**Which of the crystals of four elements has the wanted minimum direct gap**

We are looking for a crystal among 11 crystals of four elements whose minimum direct gap is 2.51 eV, give or take 0.07 eV. Each candidate is calculated separately with LDA in ABINIT 10.8.3.

The table below lists the formation energy of each candidate, taken from earlier calculations.

| candidate | formation energy (eV/atom) |
|---|---|
| Si2SnPbO8 (Cmmm) | -2.170 |
| YScGaN3 (P3m1) | -1.526 |
| YScIn2N4 (R-3m) | -1.104 |
| Li2TaVO6 (R3) | -2.836 |
| ScGaIn2N4 (R-3m) | -0.651 |
| K2TaNbO6 (R3m) | -2.988 |
| YSc2Al2N5 (Imm2) | -1.800 |
| Sr2ZrTiO6 (P4mm) | -3.577 |
| GaInAsP (P3m1) | -0.260 |
| ScAl2In3N6 (P31m) | -0.961 |
| Al2BAsP2 (I-4m2) | -0.250 |

Within crystals of four elements, earlier results link the two properties. Crystals with a higher formation energy mostly have a smaller minimum direct gap, and we pick the next candidate with this in mind.

The search begins with YScGaN3. Its minimum direct gap is 1.66 eV. The value is below the target, so we go to a lower formation energy. Li2TaVO6, with -2.836 eV/atom, gives 2.47 eV. This is the one we were looking for, found after two runs.